Finding the pressure that gives ZrO2 (P4_2/nmc) the wanted birefringence

Our question is this: which pressure brings the birefringence of ZrO2 (P4_2/nmc) to -0.128, to within 0.001? To find out, we run calculations with PBEsol in VASP 6.6.1. The available settings are 0, 1.5, 3 and 6 GPa, and runs can only be done at these values.

For a start, we try 1.5 GPa, which gives -0.121.

We are above the target, and one run is not enough to know the direction. So the next run is at 3 GPa, and it gives -0.114.

A straight line through the last two runs reaches the target at about 0.0 GPa. The nearest setting available is 0 GPa, and it gives -0.128.

Good, that lies within the tolerance of the target value. The search ends here.